The task is to find which of 14 films with (010) faces has an electron affinity of 3.018 eV, within 0.090 eV. The electron affinity is calculated for one candidate at a time with PBEsol in ABINIT 10.8.3. Earlier calculations provide the band gap for the candidates as follows.

| candidate | crystal structure | film | band gap (eV) |
|---|---|---|---|
| AlHO2(010) | Pnma | 7.1 Å | 3.918 |
| Al2GaP3(010) | Imm2 | 5.8 Å | 0.458 |
| HfZn2SnO6(010) | P2_1/c | 10.7 Å | 1.782 |
| TiSiN2O(010) | Cc | 11.6 Å | 1.866 |
| SrSnO2(010) | P2_1/m | 4.4 Å | 2.112 |
| ZrHfO4(010) | P2_1/m | 3.6 Å | 3.653 |
| GaAl3N4(010) | Cm | 6.3 Å | 2.540 |
| AlH3(010) | Pnnm | 11.0 Å | 2.732 |
| AlGa2InP4(010) | Cm | 9.8 Å | 1.511 |
| YSc2In2N5(010) | Immm | 9.3 Å | 1.375 |
| AlBN2(010) | Cm | 5.4 Å | 2.136 |
| CaH2(010) | Pnma | 7.1 Å | 2.960 |
| Y2Si2O7(010) | P2_1/c | 16.2 Å | 4.258 |
| Al3GaP4(010) | Cm | 9.6 Å | 1.671 |

The choice of candidate follows a trend from earlier results for films with (010) faces: where the band gap is larger, the electron affinity is mostly smaller.

First calculated is Al3GaP4(010). Its electron affinity comes out as 4.050 eV.

Too high. The next candidate, CaH2(010), has a larger band gap of 2.960 eV and gives 1.397 eV.

From the last two results, a linear estimate puts the target at about 2.172 eV in band gap. Among those left, AlBN2(010) is nearest at 2.136 eV, and its result is 3.015 eV.

This crystal is the one that was looked for, and the search ends after three runs.